### Picking out one of the crystals of space group I4/mmm by its mean nearest-neighbour distance

Among 13 crystals of space group I4/mmm, I looked for one with a mean nearest-neighbour distance of 2.09 Å (within 0.03 Å), calculating the candidates one after another with PET-OMat-S in UPET.

The mean atomic mass, known beforehand for all candidates, is given in the table below.

| candidate | mean atomic mass (u) |
|---|---|
| Ce2BiO2 | 104.24 |
| AlCuPd2 | 75.84 |
| Sr2MoO4 | 47.88 |
| V8Au | 67.17 |
| Mg2ZnP2 | 35.19 |
| Sr3Zr2O7 | 46.44 |
| Ta2W | 181.91 |
| ScFe5Sn2C2 | 58.56 |
| CuSn2 | 100.32 |
| Ga2InN3 | 49.38 |
| Gd2TeO2 | 94.82 |
| Ti4CN2 | 33.07 |
| ZrHf2CN2 | 81.37 |

In earlier results for crystals of space group I4/mmm, those with a higher mean atomic mass have mostly had a larger mean nearest-neighbour distance as well, and this guides the choice here.

For the first candidate, Ta2W, the calculated mean nearest-neighbour distance is 2.80 Å.

That is too high, so the next candidate should have a mean atomic mass that is lower: AlCuPd2, with 75.84 u. It gives 2.64 Å.

As the result lies above the target, the search continues with Ti4CN2, where the mean atomic mass is lower at 33.07 u, and obtains 2.08 Å.

This crystal fits the requirement, so no further candidates need to be checked.